## Determination of the pressure that yields a target maximum zone-centre phonon frequency without LO shift in C (diamond)

Calculations with PBEsol in VASP 6.6.1 are used to find the pressure at which the maximum zone-centre phonon frequency without LO shift of C (diamond) is 1339 cm⁻¹, within 2 cm⁻¹. Runs can be performed at 0, 3, 6, 9 and 12 GPa and at no other settings.

The initial run is made at 9 GPa and yields 1331 cm⁻¹. As the result is too low and its dependence on the setting is not yet known, a second run follows at 6 GPa, which yields 1323 cm⁻¹.

Linear estimation from the last two results places the target near 12.0 GPa. The closest setting available is 12 GPa, where the value is 1339 cm⁻¹. The target, 1339 cm⁻¹, is thus reached within the tolerance after three runs.